The aim is to find the share of As replaced by Sb that brings the volume per atom of KMgAs (P4/nmm) to 26.5 Å³, with a tolerance of 0.2 Å³. Runs were done with LDA in SIESTA. Runs can only be performed at the following settings: 0, 25, 50, 75 and 100 %.

The initial run was done at 100 % and yields 29.9 Å³. The first run was made at an extreme of the available settings, and its result was too high. Only settings on one side therefore remain, so 50 % was tried next. This gave 27.7 Å³. A straight line through the last two runs reaches the target at about 23 %. The nearest available setting is 25 %, which gives 26.5 Å³. That lies within the tolerance, and no further runs were needed.